# On the dependence of the Fermi velocity of Ru (hcp) on pressure

The aim is to find, by calculation with r2SCAN in Quantum ESPRESSO, the pressure for which the Fermi velocity of Ru (hcp) equals 6.905 ×10⁵ m/s within 0.007 ×10⁵ m/s. The structures used here are those obtained from a preceding relaxation with PBEsol. Calculations are available at 0, 2, 4 and 6 GPa and at no other settings.

The search opens with a run at 0 GPa, which gives 6.859 ×10⁵ m/s. Too low a value from the first run, made at the end of the available range, leaves only one direction open. The next run therefore uses 4 GPa and gives 6.952 ×10⁵ m/s. A straight line through the last two runs reaches the target at about 2.0 GPa. The nearest available setting is 2 GPa, which gives 6.906 ×10⁵ m/s. This lies within the tolerance of the target, and the search ends after three runs.

For reference, the table below lists every run in the sequence in which it was made.

| pressure (GPa) | mean Fermi velocity (×10⁵ m/s) |
|---|---|
| 0 | 6.859 |
| 4 | 6.952 |
| 2 | 6.906 |